### Looking through crystals that contain phosphorus for the right bulk modulus

This search goes through 11 crystals that contain phosphorus looking for a bulk modulus of 49.89 GPa, within 4.00 GPa. We run SevenNet-0 in SevenNet on one candidate at a time.

Earlier calculations already give the volume per atom of each candidate, listed below.

```
candidate      structure  volume per atom (Å³)
Al3In5P8             R3m                24.163
Ga3In3Sb3As2P         Pm                29.259
Sc2Al2GaP5          Imm2                22.919
Ta2Co12P7            P-6                11.398
Al2CuPSe2          I-4m2                21.682
GaBP2              P-4m2                15.669
Sr2InPO6           Fm-3m                11.856
Ga3BP4             P-43m                18.106
AlGa2P3            I-4m2                20.886
In2AsP            Pmn2_1                27.795
InP             wurtzite                26.352
```

In earlier results for crystals that contain phosphorus, those with a larger volume per atom have tended to show a lower bulk modulus, and we use that to choose the next candidate.

First up is Ta2Co12P7, with a bulk modulus of 215.67 GPa.

The value is too high, so we went for Ga3In3Sb3As2P, which has a larger volume per atom of 29.259 Å³. It gives 41.97 GPa.

Drawing a straight line through the two latest results, the target should sit at a volume per atom of roughly 28.445 Å³. Among those left, In2AsP is nearest at 27.795 Å³. Its result is 49.55 GPa.

This crystal meets the target of 49.89 GPa, which completes the search.